The aim is to find the pressure at which the maximum zone-centre phonon frequency without LO shift of Si5Ge3 (Cmm2) equals 455 cm⁻¹ to within 3 cm⁻¹. I use GFN1-xTB calculations carried out with tblite 0.8.0. I could only run calculations at 0, 2, 4 and 6 GPa, so the answer is restricted to these settings.

The initial run at 0 GPa gives a value of 435 cm⁻¹. My first result, obtained at one limit of the settings, was below the target. With only one direction left to explore, I ran 4 GPa next and obtained 472 cm⁻¹. A straight line through the last two runs reaches the target at about 2.2 GPa. The nearest available setting is 2 GPa, which gives 455 cm⁻¹. This is close enough to 455 cm⁻¹ to meet the tolerance, and I stopped there.